The aim is a Debye temperature of 218.9 K for Au (fcc), within 5.0 K. The share of Au replaced by Ag required is searched for with PBEsol in VASP. No settings other than 0, 25, 50, 75 and 100 % were considered in the runs.

A first run at 0 % gives 147.9 K. A value that is too low was obtained in the first run, which used the extreme setting. Only one side is therefore left, and 25 % is run next, giving 174.8 K.

A linear estimate from the last two runs places the target at about 66 %, so the nearest available setting, 75 %, is used. It gives 218.2 K. With this, the tolerance is satisfied. In total, three runs were made.